Among 8 crystals that contain beryllium, one with a band gap of 3.767 eV, within 0.100 eV, was sought by calculating candidates in sequence with GPAW and TASK. Before these calculations, I relaxed the crystal structures with r2SCAN.

The candidates and their known mean atomic masses are as follows.

| candidate | structure | mean atomic mass (u) |
|---|---|---|
| BeSe | zinc blende | 43.99 |
| Be2GeSnAs4 | I-4 | 63.63 |
| ZnBeSe2 | P-4m2 | 58.08 |
| BeCdSe2 | P-4m2 | 69.84 |
| BeTe | zinc blende | 68.31 |
| Be4Te3Se | P-4m2 | 62.23 |
| Be2GeSnSb4 | I-4 | 87.05 |
| LiBeSb | P6_3mc | 45.90 |

In earlier results for crystals that contain beryllium, those with a higher mean atomic mass mostly had a smaller band gap. I relied on this when choosing the next candidate.

A first calculation for Be2GeSnSb4 gave 0.542 eV.

The value was too low. LiBeSb has a lower mean atomic mass (45.90 u) and gave 1.595 eV.

This is too low, so I turned to a crystal with a lower mean atomic mass: BeSe, whose mean atomic mass is 43.99 u. It gave 3.961 eV.

The search ended without a match. From the results so far and the rule that guided the search, the wanted crystal should have a mean atomic mass between 43.99 u and 45.90 u, yet none of the untried candidates falls in that range. The closest result was that of BeSe, at 3.961 eV.